## A target Fermi velocity among crystals of space group P4/mmm

The aim is a Fermi velocity of 2.4 ×10⁵ m/s, within 0.4 ×10⁵ m/s, among 10 crystals of space group P4/mmm. Each candidate gets its own TPSS calculation in VASP 6.6.1. No relaxation was part of these runs. The structures had already been relaxed with PBEsol.

Candidates and their known mean atomic mass:

| candidate | mean atomic mass (u) |
|---|---|
| V2CrFe | 52.43 |
| Mn2FeCo | 56.16 |
| Nb2CrFe | 73.41 |
| FeNi | 57.27 |
| NiAg | 83.28 |
| TaNbN2 | 75.47 |
| Nb2CuRu | 87.61 |
| InCuAg2 | 98.53 |
| Ti2CuRu | 65.09 |
| Ga2InCu | 79.45 |

For crystals of space group P4/mmm, past results show a higher mean atomic mass usually together with a higher Fermi velocity. Candidates are picked accordingly.

Starting with Ga2InCu, the result is 12.1 ×10⁵ m/s.

Above target, so the next pick is V2CrFe, whose mean atomic mass, 52.43 u, is lower. Result: 2.6 ×10⁵ m/s.

Found it. This crystal meets the tolerance after two runs.